Worked solution: matching the density of AlGaCu2O4 (P-3m1) by choice of biaxial strain in the (0001) plane

Problem: at which biaxial strain in the (0001) plane does the density of AlGaCu2O4 (P-3m1) reach 5.436 g/cm³, within 0.020 g/cm³? I answer this with SevenNet-l3i5 calculations in SevenNet 0.13.0. The settings available to me are -1.2, 0, +1.2 and +2.4 %, and nothing in between.

My first calculation is at 0 %, and the result is 5.546 g/cm³.

+1.2 % is the next setting I try, because the value is too high and stretching a crystal usually lowers its density. It yields 5.442 g/cm³.

With this I have met the target of 5.436 g/cm³ after two runs.